In this part I wanted to find out at which biaxial strain in the (11-20) plane the minimum direct gap of AlInO3 (R32) reaches 4.38 eV, within 0.02 eV. To answer this I ran calculations with HSE06@PBE in GPAW. The crystal structures used here had already been relaxed with PBEsol. The settings available to me were -0.8, 0, +0.8 and +1.6 %, and no others.

For a starting point I chose 0 %. This gave 4.51 eV. The first result was too high. To see which direction would bring it down, I also calculated at −0.8 % and got 4.55 eV.

I had moved in the wrong direction, so my next run was at +0.8 %, on the other side. The result was 4.42 eV. I drew a straight line through my last two results, which crosses the target near +1.29 %. The nearest setting available was +1.6 %, giving 4.32 eV. Neither +0.8 % nor +1.6 % gives a result within the tolerance of the target, although the target of 4.38 eV lies between their results and the two settings are neighbours. The best I could get was 4.42 eV with +0.8 %. A straight line between the two results reaches the target at roughly +1.12 %.